For MoSe2 (R3m), the share of Se replaced by S is sought at which the density comes to 5.18 g/cm³ (within 0.10 g/cm³). Calculations with PBE+D3(BJ) in GPAW were used for this. It should be kept in mind that calculations are possible at 0, 16.7, 66.7, 83.3 and 100 % and at no other settings.

A first calculation was made at 0 %, giving 7.16 g/cm³. 66.7 % was taken next, giving 5.87 g/cm³. This follows because the first run, made at an extreme setting, was too high, so only settings on one side were left. The last step went the right way but not far enough, so 83.3 % is tried next. It gives 5.53 g/cm³.

The direction was correct but the step was too short. At 100 %, further along, 5.16 g/cm³ is obtained. The target of 5.18 g/cm³ is thus met within tolerance, and the search stops here. If the runs are interpolated, exactly 5.18 g/cm³ corresponds to about 99.1 %.